Which of 12 crystals of space group P-3m1 has a Young's modulus of 272.25 GPa, within 10.00 GPa? We calculate the Young's modulus for one candidate at a time with LDA in VASP 6.6.1. The table below shows the formation energy of each candidate, as found in earlier calculations.

| candidate | formation energy (eV/atom) |
|---|---|
| LiAuSn2 | −0.341 |
| Be2CuAs2 | 0.056 |
| Mg2ZnO3 | −2.630 |
| Si2SeS3 | −0.632 |
| BaCa2Bi2 | −0.975 |
| Mg2CdO3 | −2.468 |
| ScInCu2O4 | −2.035 |
| Sc2AlN3 | −2.027 |
| Ca2MgO3 | −3.252 |
| HfTi2CN2 | −1.793 |
| ScGaCu2O4 | −2.132 |
| BaCa2As2 | −1.210 |

In crystals of space group P-3m1, a higher formation energy tends to come with a lower Young's modulus. Earlier results show this, and it steers the next pick.

Starting with Be2CuAs2, we obtain 102.98 GPa.

That is too low. So we take a crystal with a lower formation energy: BaCa2Bi2, at −0.975 eV/atom. It gives 43.60 GPa.

The rule of thumb failed for BaCa2Bi2. Its result is further from the target, so formation energy is not the whole story. The search continues. Since the value is too low, the next candidate has a lower formation energy. That is Mg2ZnO3, with −2.630 eV/atom. Its result is 268.72 GPa.

So this crystal is the one. The search took three runs.